# Search over biaxial strain in the (0001) plane for a prescribed in-plane stress in ZnTe (P6_3mc)

The aim is to find the biaxial strain in the (0001) plane at which the in-plane stress of ZnTe (P6_3mc) equals 2.036 GPa to within 0.200 GPa. Calculations were performed with PET-MAD-S 1.6+D3(BJ) in UPET. Calculations are available only at -2, -1, +1 and +2 %.

The first run, at +1 %, gives 0.981 GPa. The result is too low. The side of the next step is fixed by the fact that more stretching needs more tensile stress, and the run at +2 % gave 1.933 GPa. This is within the tolerance, and the search ends after two runs.